I wanted to find the share of Bi replaced by As at which AlBiO3 (R3m) has a mean nearest-neighbour distance of 1.961 Å (tolerance 0.006 Å), so I ran MACE 0.3.16 with MACE-MPA-0 at several settings. I can't choose the setting freely. The runs can be done at 0, 25, 50, 75 and 100 % and at no other values.

The first calculation was at 75 %. It came out at 1.853 Å. This was too low. To see which way the value moves, I ran 25 % as well and got 1.922 Å. The last step went the right way but not far enough, so I went on to 0 %. It gave 1.962 Å. So 0 % is the answer, with 1.962 Å. I needed three runs to get there.